The target was a minimum direct gap of 0.55 eV, within 0.07 eV. The candidates were 10 crystals that contain sulfur. I calculated one at a time, with PBE in FLEUR. All crystal structures come from an earlier relaxation with PBEsol.

These are the known mean atomic masses of the candidates:

| candidate | structure | mean atomic mass (u) |
|---|---|---|
| KLuS2 | R-3m | 69.55 |
| SnS2 | Fd-3m | 60.94 |
| Zn2CdSe2S | P3m1 | 72.20 |
| LiGaS2 | R-3m | 35.20 |
| Pb3Se2S | Immm | 135.27 |
| Rb2S | P6_3/mmc | 67.67 |
| La2TeS2 | I4/mmm | 93.91 |
| KNbS3 | R3m | 45.64 |
| CaSnS2 | R-3m | 55.73 |
| MgZnCdS3 | P3m1 | 49.71 |

The choice follows a trend seen for crystals that contain sulfur: where the mean atomic mass is higher, the minimum direct gap is mostly smaller.

The first candidate was Rb2S. Its minimum direct gap came out at 2.18 eV. That is too high, so I picked a crystal with a higher mean atomic mass: Pb3Se2S, at 135.27 u. It gave 0.24 eV. The value was too low, so the next candidate needed a lower mean atomic mass. Zn2CdSe2S has 72.20 u. Its result was 1.23 eV. The value was too high, so the next candidate needed a higher mean atomic mass. La2TeS2 has 93.91 u. Its result was 1.21 eV. The search came up empty after four runs. For a target of 0.55 eV, the results and the search rule say the mean atomic mass should lie between 93.91 u and 135.27 u. No untried candidate does. Pb3Se2S was the closest, at 0.24 eV.